**Tuning the Debye temperature of AlNi (CsCl type) by adjusting the pressure**

The question here is at which pressure the Debye temperature of AlNi (CsCl type) reaches 556.03 K, within 2.00 K. We answer it with PBEsol calculations in Quantum ESPRESSO 7.5. Only the settings 0, 2.5, 5 and 7.5 GPa were available for the runs.

We begin at 0 GPa, which yields 524.57 K. The starting setting was at one end of the range, and the value it produced is too low. This leaves only settings on one side to try. We therefore continue with 2.5 GPa, which yields 535.88 K. Drawing a straight line through the two most recent points gives roughly 7.0 GPa for the target. The closest setting we can use is 7.5 GPa, and it yields 556.62 K. This lies within the tolerance, which completes the search.